The goal is a density of 6.174 g/cm³ for Sn3PbSe4 (Pm-3m), within 0.040 g/cm³, by adjusting the share of Se replaced by S. The runs below were done with r2SCAN in the unnamed plane-wave code. Runs can be set up at 0, 25, 50, 75 and 100 %, but not at any setting other than these.

The first run, at 75 %, gives 5.944 g/cm³. That is too low, and from one run alone it is not clear which way to go, so a second run is made at 25 %. It gives 6.371 g/cm³.

From a straight line through the two most recent results, the target should be at about 48 %. The run at 50 %, as close as possible to that, gives 6.155 g/cm³. That counts as a match for the target, and the search is finished after three runs.

Below is a summary of the runs discussed so far, listed in the order they were done.

```
share replaced (%)  density (g/cm³)
75                            5.944
25                            6.371
50                            6.155
```